At which biaxial strain in the (0001) plane does the density of NaS (P6_3/mmc) reach 1.93 g/cm³, within 0.01 g/cm³? We answer this with calculations using PET-OMat-S in UPET 0.3.1. Runs are available at 0, +1, +2 and +3 % and at no other settings.

Our starting point is 0 %, which gives 2.02 g/cm³.

The value so far is too high. We know that stretching a crystal usually lowers its density, so the next setting to try is +1 %. It gives 1.99 g/cm³.

The straight line through our last two points crosses the target near +3.0 %. Running at +3 %, the closest setting, gives 1.93 g/cm³.

With 1.93 g/cm³ at +3 %, the target is met, and the search is done after three runs.

For reference, here are all the runs from this section, in the order they were carried out.

| strain (%) | density (g/cm³) |
|---|---|
| 0 | 2.02 |
| 1 | 1.99 |
| 3 | 1.93 |